Adjustment of biaxial strain in the (001) plane to reach the required volume per atom of NbVZn6 (P4/mmm)

This memo records a search for the biaxial strain in the (001) plane at which NbVZn6 (P4/mmm) has a volume per atom of 15.01 Å³, within 0.02 Å³, using SevenNet-0 in SevenNet. The accessible settings are limited to -1.5, 0, +1.5 and +3 %.

At +3 %, the first result is 15.12 Å³. Status: too high. Because stretching a crystal usually gives it more volume, the search moves to 0 %, which yields 14.87 Å³.

The last two runs, joined by a straight line, give an estimate of about +1.7 %. The next run is at +1.5 %, the nearest setting available, and gives 15.00 Å³. The target of 15.01 Å³ is met within tolerance, and the search stops here.